The aim was to find the biaxial strain in the (11-20) plane at which the density of Mg3Sb2 (P-3m1) reached 3.99 g/cm³, within 0.01 g/cm³. This was determined by calculations with r2SCAN in VASP 6.6.1. Runs were possible only at the following settings: -1, -0.5, 0, +0.5 and +1 %.

At 0 %, the initial calculation yielded 4.02 g/cm³. The current value was too high, and because stretching a crystal usually lowers its density, the search turned to the side this implied. At +1 % the result was 3.97 g/cm³. From a linear estimate based on the last two runs, the target was expected at about +0.60 %. The next run, at +0.5 %, gave 3.99 g/cm³. As this was within the tolerance, the search stopped at that point.